Which biaxial strain in the (100) plane gives Sc2Al3GaN6 (Cm) a volume per atom of 9.834 Å³? A deviation of up to 0.030 Å³ is accepted. The volume per atom is calculated with PBE in VASP. The available settings are -2, -1, 0, +1 and +2 %. No others can be computed.

We start at -2 % and get 9.510 Å³. The result is too low, and stretching a crystal usually gives it more volume. So -1 % is the next setting. It yields 9.661 Å³. A linear estimate from the last two points gives about +0.1 %. We run the closest available setting, 0 %, and get 9.817 Å³. The target is 9.834 Å³, and this result lies within the tolerance. We stop here.